**Target volume per atom: candidates among crystals that contain vanadium**

Among 9 crystals that contain vanadium, we look for a volume per atom of 17.17 Å³ within 0.20 Å³, calculating one candidate after another with PBE in SIESTA 5.4.2.

The following table gives the known mean atomic mass for all candidates.

```
candidate  structure  mean atomic mass (u)
TaVRe           Imma                   139
Ti3VO8          C2/m                    27
VWO5            Amm2                    45
V4C            Pm-3m                    43
VMo2N3      P6_3/mmc                    47
ZrVRe           Imma                   109
VB              Cmcm                    31
Ta2VSi6         C222                    65
V2MnCdO7          C2                    35
```

For crystals that contain vanadium, earlier results link a higher mean atomic mass to a larger volume per atom in most cases. Candidates are picked with this in mind.

1. Starting with V4C, we obtain 12.55 Å³.
2. To raise the value, the next candidate has a higher mean atomic mass. This is ZrVRe at 109 u, giving 17.10 Å³.

That meets the target of 17.17 Å³ within the tolerance. The search ends here, after two runs.